We require the biaxial strain in the (001) plane that brings the density of K2LiVS4 (Fddd) to 2.213 g/cm³ (tolerance 0.006 g/cm³). Runs were made with VASP at the PBEsol level. Runs are limited to -2, -1, 0, +1 and +2 %, and no intermediate settings are available.

At 0 % the result is 2.200 g/cm³. With the current result too low, the search moves to −2 %, because stretching a crystal usually lowers its density. The new value is 2.260 g/cm³. The results at −2 % and 0 % straddle the target. A run at −1 %, in between, gives 2.230 g/cm³. Neither −1 % nor 0 % gives a result within tolerance, although the target of 2.213 g/cm³ lies between them and no setting sits between the two. The closer of the pair is 0 %, with 2.200 g/cm³. Interpolating linearly gives an estimate of about −0.4 %.